**Choosing the shear strain between [0001] and [1-100] at which ZrTi2MoN4 (R3m) attains a required mean nearest-neighbour distance**

We want the shear strain between [0001] and [1-100] at which ZrTi2MoN4 (R3m) has a mean nearest-neighbour distance of 2.142 Å, within 0.001 Å. To find it, runs are made with PBE in VASP 6.6.1. Only the settings 0, +1.12, +2.25 and +3.38 % are available for calculation.

We begin at 0 %, which gives 2.159 Å. With the first setting already at the limit of the range and its result too high, every remaining candidate lies on one side. Next in line is +1.12 %, with a result of 2.153 Å. A straight line through the last two runs reaches the target at about +3.2 %. The nearest available setting is +3.38 %, which gives 2.142 Å. This is within the tolerance of the target, and the search is complete.